**Search over biaxial strain in the (0001) plane for a set minimum optical phonon frequency in MgSiO3 (R-3)**

The question is at what biaxial strain in the (0001) plane the minimum optical phonon frequency of MgSiO3 (R-3) reaches 210 cm⁻¹, to within 2 cm⁻¹. It is answered by calculations with rigid-ion Morse in LAMMPS. For reference, the available settings are -1.5, 0, +1.5 and +3 %, and no others.

A first calculation at 0 % comes out at 195 cm⁻¹.

That is too low, and one run does not show which way to go, so a second run is made at -1.5 %. It gives 211 cm⁻¹. Inside the tolerance, so no further runs are needed. Two runs in all.